We search for the strain along [100] under uniaxial stress that brings the mean nearest-neighbour distance of RuTe2 (Pnnm) to 2.6445 Å ± 0.0008 Å, using TPSS in VASP 6.6.1. Runs are restricted to 0, +1.2, +2.4 and +3.6 %, with no intermediate settings possible.

A first calculation at +2.4 % returns 2.6462 Å. The current value is too high. It is known that stretching a crystal usually moves its atoms apart. Accordingly, 0 % comes next and yields 2.6385 Å. With the target bracketed by the runs at 0 % and +2.4 %, the run at +1.2 % gives 2.6423 Å. Neither +1.2 % nor +2.4 % gives a result within the tolerance, although the target of 2.6445 Å lies between them and no setting exists in between. The best is +2.4 %, with 2.6462 Å. A straight line through both results meets the target at roughly +1.9 %.